Among 9 crystals of space group P6_3/mmc, we seek one with a density of 13.93 g/cm³, allowing a deviation of 0.30 g/cm³. Each candidate is calculated separately with PBEsol, using VASP. The table below gives the mean atomic mass of each candidate, which was already known before the search began.

```
candidate  mean atomic mass (u)
CaO                          28
WSe2                        114
NaCl                         29
InSe                         97
Y                            89
Hg                          201
NiH3                         15
Mg                           24
Ti2AlN                       34
```

Among crystals of space group P6_3/mmc, earlier results indicate that a higher mean atomic mass mostly goes with a higher density, so the search was steered by the mean atomic mass of each candidate. The first candidate is InSe, which gives 5.45 g/cm³. That result is too low, so the next candidate is a crystal with a higher mean atomic mass: Hg, whose mean atomic mass is 201 u. It gives 14.03 g/cm³. This crystal is therefore the one the search was looking for, found after two runs.